We search 10 crystals of space group C2 that contain oxygen for a band gap of 1.341 eV, within 0.100 eV, calculating one candidate after another with PBEsol in GPAW 26.7.0. We already have the mean atomic mass of each candidate, shown below.

| candidate | mean atomic mass (u) |
|---|---|
| TiC3O8 | 18 |
| HfW2O6 | 71 |
| LuScTi2O7 | 39 |
| Si3SnO8 | 28 |
| CdSi2PbO7 | 44 |
| HfMoO5 | 51 |
| GePb2O6 | 65 |
| Rb2NaTi2AgO6 | 41 |
| In3Cu5O4 | 61 |
| Sc2TaNbGe4O16 | 38 |

We can use what is known for crystals of space group C2 that contain oxygen. In earlier results, those with a higher mean atomic mass mostly had a smaller band gap, so that is how we pick.

1. Starting with LuScTi2O7, we get 3.667 eV.
2. That is too high, so the next pick has a higher mean atomic mass: GePb2O6, at 65 u. It gives 0.346 eV.
3. The linear estimate from the last two results is a mean atomic mass of about 57 u. Of those left, In3Cu5O4 is nearest at 61 u: 0.000 eV.
4. That run for In3Cu5O4 moved away from the target. Mean atomic mass does not settle it by itself, and we carry on. Since that is too low, we choose CdSi2PbO7, with a lower mean atomic mass of 44 u, and obtain 1.300 eV.

So this crystal is the one we were looking for.